Which of 11 crystals of space group Cm has a volume per atom of 12.6 Å³, within 0.6 Å³? To find out, the volume per atom is calculated with PBEsol in VASP, one candidate at a time. The mean atomic masses of all candidates are known from the start:

```
candidate       mean atomic mass (u)
Zn6Se5S                        68.27
Zn3AlGa2In3O12                 42.81
AlGa5As2N4                     48.46
Ta3Si4Ge2C5                    61.46
Al3GaIn2Sb2As4                 76.96
AlGa5N6                        38.30
AlGa2InAsP3                    56.14
Sc4Al3N7                       25.63
Y3AlGaN5                       43.35
Zr2Hf2SeS7                     70.23
Cd3TeSe2                      103.80
```

Among crystals of space group Cm, a higher mean atomic mass has mostly gone with a larger volume per atom in earlier results, and the search uses this to pick candidates.

Calculated first, AlGa5N6 yields a volume per atom of 11.2 Å³. The value falls short, which calls for a higher mean atomic mass. Next comes Zn3AlGa2In3O12, with 42.81 u, and it yields 11.5 Å³. The result is too low. Aiming higher, we pick a candidate with a higher mean atomic mass, namely AlGa5As2N4 with 48.46 u, and obtain 14.3 Å³. The last two results, taken along a straight line, suggest a mean atomic mass of about 45.03 u. Among the remaining candidates, Y3AlGaN5 with 43.35 u lies closest. Its result is 12.4 Å³. That is close enough to the target to end the search, after four runs, with this crystal.